## Search over biaxial strain in the (0001) plane for the target effective hole mass of Sc2AlGaO6 (P-6m2)

Target: an effective hole mass of 1.18 mₑ for Sc2AlGaO6 (P-6m2), tolerance 0.01 mₑ. Variable: biaxial strain in the (0001) plane. Calculations: r2SCAN in VASP. Structural relaxation was done separately, with LDA, prior to these calculations. Runs are available only at the following settings: -3, -2, -1 and 0 %.

Run 1 at 0 %: 1.13 mₑ.

Result of the first run, made at an extreme setting: too low. This leaves settings on one side only. -2 % is run next and gives 1.23 mₑ.

A straight line through the last two runs reaches the target at about -1.0 %. The nearest available setting is -1 %, which gives 1.19 mₑ.

The target of 1.18 mₑ is met within tolerance, and the search stops here.